Problem: among 10 crystals of four elements, find one with an effective hole mass within 0.060 mₑ of 0.498 mₑ. Method: AM05, in VASP, calculating one candidate after another.

We start from known values. The band gap of each candidate has been calculated before, and the table shows the results.

| candidate | band gap (eV) |
|---|---|
| YAl4BN6 (P3m1) | 2.1 |
| AlInB2O6 (R-3) | 4.1 |
| ZrTiPb2O6 (Amm2) | 2.2 |
| YSc2In2N5 (R-3m) | 0.6 |
| GaB2PN2 (I-4m2) | 0.8 |
| Cs2GaBSe6 (P2_1) | 1.7 |
| ScAlIn2N4 (Cm) | 1.4 |
| LaLuAl2O6 (I-42m) | 3.9 |
| YAlIn2O6 (R3) | 2.4 |
| Na2Mg2CS (P4mm) | 0.7 |

Among crystals of four elements, a larger band gap mostly goes with a larger effective hole mass, according to earlier results. This helps us choose the next candidate. Starting with ScAlIn2N4, we find an effective hole mass of 1.394 mₑ. We are above the target, so we move to YSc2In2N5, with a smaller band gap of 0.6 eV. Its result is 0.415 mₑ. Drawing a straight line through the last two points, we expect the target near a band gap of 0.7 eV. The closest remaining candidate is Na2Mg2CS, at 0.7 eV, which yields 0.956 mₑ. Let us take stock. The rule behind the search, applied to the results we have, says the wanted crystal should have a band gap from 0.6 eV to 0.7 eV. Checking the untried candidates shows that none has a value there. The search therefore finishes without a match, and the closest result is still YSc2In2N5's, at 0.415 mₑ.